Finding the strain along [0001] under uniaxial stress that gives Hf2NbO6 (P-3m1) the required volume per atom

To find the strain along [0001] under uniaxial stress that gives Hf2NbO6 (P-3m1) a volume per atom of 10.72 Å³ (within 0.01 Å³), we ran a series of PBE calculations in VASP 6.6.1. Only the settings -3.6, -2.4, -1.2 and 0 % can be used here, so any value in between has to be judged from these runs.

A first calculation at 0 % returns 10.74 Å³. At this point the result is too high. It is known that stretching a crystal usually gives it more volume. Following that, the next run uses -2.4 %, and the value there is 10.68 Å³.

The last two runs suggest, by a straight line, a setting of about -0.8 %. At -1.2 %, the closest available, the result is 10.71 Å³. This falls inside the tolerance, so no further runs are needed. In total the search took three runs.